This search goes through 14 crystals that contain titanium looking for a formation energy of −1.360 eV/atom within 0.100 eV/atom. The formation energy of each candidate comes from a separate PBEsol calculation in VASP. Earlier calculations give the mean nearest-neighbour distance of all candidates, collected in the following table.

\begin{tabular}{lr}
\hline
candidate & mean nearest-neighbour distance (Å) \\
\hline
TiNiRuSi2 (I-4m2) & 2.3980 \\
Ti2NbCN2 (I4mm) & 2.1012 \\
Ti2Sb2O7 (Fd-3m) & 2.0258 \\
TiNbAl2 (Heusler) & 2.7527 \\
MgTiO3 (Imma) & 1.9599 \\
TiSiN2O (Cc) & 1.7109 \\
La3TiO6 (P-62m) & 2.1179 \\
Ti2AlN (P6\_3/mmc) & 2.2507 \\
TiNiO3 (R3c) & 1.8958 \\
TiGe3O8 (C2/m) & 1.8959 \\
Zr2HfTiO8 (Cmm2) & 2.0167 \\
ZrTi2 (P6/mmm) & 2.7824 \\
Ti3Co2PdGe3 (Amm2) & 2.4440 \\
Ca2TiSnO6 (I4/m) & 2.0506 \\
\hline
\end{tabular}

Earlier results for crystals that contain titanium show that those with a larger mean nearest-neighbour distance mostly have a higher formation energy. This guides which candidate to try next. Our first calculation is for TiNiRuSi2, with a result of −0.622 eV/atom. Too high, so we pick a candidate with a smaller mean nearest-neighbour distance. Ti2AlN has 2.2507 Å and gives −1.304 eV/atom. Since the value is within the tolerance, this is the crystal the search was meant to find.